# The share of As replaced by Sb at which CdSiAs2 (I-42d) reaches the wanted bulk modulus

In this part we want to find the share of As replaced by Sb at which the bulk modulus of CdSiAs2 (I-42d) reaches 50.9 GPa, within 0.8 GPa. To answer this we ran calculations with SevenNet-l3i5 in SevenNet. Only the settings 0, 25, 50, 75 and 100 % were possible for the runs.

The run at 50 % comes out at 45.4 GPa. The value is below the target, but from a single run we do not know in which direction to move. A second run at 100 % gives 41.5 GPa. This moved away from the target, so the next run is on the other side, at 0 %: 57.2 GPa. The target falls between what we got at 0 % and at 50 %. We therefore ran 25 %, between the two, and got 51.2 GPa. That is within the tolerance, so the search stops here.